Search over the biaxial strain in the (0001) plane for a desired band gap of BeF2 (P3_121)

The question here is at which biaxial strain in the (0001) plane the band gap of BeF2 (P3_121) reaches 10.743 eV, within 0.008 eV. We answer it with HSE06@PBE calculations in GPAW. These calculations start from structures that had previously been relaxed with PBEsol. The available settings for this search are -0.75, 0, +0.75 and +1.5 %, so the answer has to be taken from these alone.

The initial setting is 0 %, and it gives 10.699 eV. This is too low, and a single run does not show which way to go. A second run at +1.5 % gives 10.589 eV. Drawing a straight line through the two most recent points gives roughly -0.60 % for the target. The closest setting we can use is -0.75 %, and it yields 10.745 eV. Since this matches the target of 10.743 eV within the tolerance, no further runs are needed.